## Finding a given electron affinity within films that contain sulfur

This search looks for an electron affinity of 4.44 eV, within 0.05 eV, among 13 films that contain sulfur, calculating one candidate at a time with r2SCAN in the unnamed code. Structures come from a prior relaxation with PBE.

From earlier calculations, the candidates have the following band gaps:

```
candidate             crystal structure                    film  band gap (eV)
CuAgAs2S2(100)                   Pmn2_1                   5.8 Å          1.288
CuAsS(100)                         Pnma                   5.7 Å          0.335
Pb4SeS3(11-20)                     R-3m                  10.7 Å          0.426
Li3PSe2S2(100)                  P-42_1m                  15.4 Å          2.153
PdSeS(100)                       Pca2_1                   5.8 Å          0.874
ZnS(10-10)                       P6_3mc                  13.3 Å          2.297
K6Au6Ge3Se8S4(010)                    –  10 Å, S at the surface          1.830
RbLuSO(11-20)                       R3m                   7.4 Å          2.913
Sn4PbTe2S3(11-20)                   R3m                   6.5 Å          0.594
Mg2Zn3SnSe3S3(10-10)               P31m                   6.0 Å          1.579
ZnCd3Se2S2(010)                      Cm                  10.4 Å          1.871
Pb3Se2S(001)                       Immm                  19.6 Å          0.567
TaAgS3(110)                        Cmcm                  13.2 Å          0.215
```

The choice draws on earlier results for films that contain sulfur: there, a larger band gap usually comes with a smaller electron affinity. The first run, on Pb4SeS3(11-20), yields 4.16 eV. Since the result lies below the target, TaAgS3(110) comes next, with a smaller band gap of 0.215 eV. Its value is 5.57 eV. A linear estimate gives a band gap of about 0.384 eV for the target. Among those left, CuAsS(100) with 0.335 eV is closest, and its value is 4.25 eV. The search ends without a match. The results so far and the rule that guided the search indicate that the wanted crystal should have a band gap between 0.215 eV and 0.335 eV, but no untried candidate falls in that range. The closest result was that of CuAsS(100), at 4.25 eV.